Here the goal is a density of states near the Fermi level of 0.32 states/eV per atom for TaSnSe4 (P-3m1), within 0.01 states/eV per atom, and the setting to vary is biaxial strain in the (0001) plane. All runs use PBE+D3(BJ) in GPAW. Runs were only possible at -3, -1.5, 0, +1.5 and +3 %, so the answer is limited to those points.

First try: 0 %, which gives 0.34 states/eV per atom. Since the value is too high and a single point gives no direction, I tried -3 % next, which gives 0.29 states/eV per atom. Drawing a straight line through the last two points puts the target near -1.2 %. At -1.5 %, the closest setting available, the result is 0.32 states/eV per atom. At -1.5 %, with 0.32 states/eV per atom, the target of 0.32 states/eV per atom is met. In total it took three runs.